We searched for the biaxial strain in its plane that brought the band gap of PtSnS4 (single layer) to 1.39 eV, within 0.01 eV, using PBE calculations performed with SIESTA 5.4.2. The grid of settings comprised 0, +1.2, +2.4 and +3.6 % only.

At 0 %, the initial calculation yielded 1.25 eV. Since the result from the extreme setting used first was too low, all remaining candidates lay on one side of it. The run with +1.2 % followed and yielded 1.30 eV. According to a linear estimate based on the last two runs, the target lay at about +3.4 %. The next run was therefore made at +3.6 %, giving 1.38 eV. The value was within the tolerance, and the search was complete after three runs.